**Searching over the pressure for a chosen mean nearest-neighbour distance of Si (Pm-3m)**

Here the goal is a mean nearest-neighbour distance of 2.502 Å for Si (Pm-3m), within 0.003 Å, and the setting to vary is pressure. All runs use MACE-MPA-0 in MACE 0.3.16. The available runs are at 0, 2.5, 5 and 10 GPa, and computing at any other setting was not possible.

A first run at 10 GPa yields 2.454 Å.

The value so far is too low. Since pressure usually brings the atoms closer together, the next setting to try is 2.5 GPa, which gave 2.500 Å. That is within tolerance of the target, so the search stops here.